Finding the biaxial strain in the (0001) plane that gives B2PN (R3m) a target maximum zone-centre phonon frequency without LO shift

To find the biaxial strain in the (0001) plane that brings the maximum zone-centre phonon frequency without LO shift of B2PN (R3m) to 939.1 cm⁻¹ (within 0.7 cm⁻¹), I ran a series of GFN1-xTB calculations with tblite 0.8.0. The choice is limited to 0, +1, +2 and +3 %, so any answer has to be one of those.

The run at 0 % is the starting point, and it yields 953.2 cm⁻¹. Too high on the first try, and that try was already at one end of the range. So the remaining candidates all lie on one side, and the next run uses +1 %, giving 945.5 cm⁻¹. Fitting a straight line to the last two runs suggests +1.8 %. The closest setting on offer is +2 %, and the result is 943.1 cm⁻¹. The linear estimate through the last two runs is about +3.7 %. Running the nearest setting, +3 %, gives 939.5 cm⁻¹. That meets the target within the tolerance, and the search ends here.